The task is to find the pressure at which Cu (fcc) has a shortest interatomic distance of 2.578 Å, to within 0.002 Å. Each run uses PBE in the unnamed plane-wave code. Runs can only be done at -2, -1, 0, 7, 30, 50, 75 and 100 GPa. Nothing in between is available.

Starting at 0 GPa, the calculation returns 2.567 Å. The value so far is too low. Since pressure usually brings the atoms closer together, the next run moves to -1 GPa, which gives 2.573 Å. From a linear estimate through the last two points, the target lies near -1.8 GPa. The closest available setting, -2 GPa, yields 2.579 Å. This lies within the tolerance, and the search ends.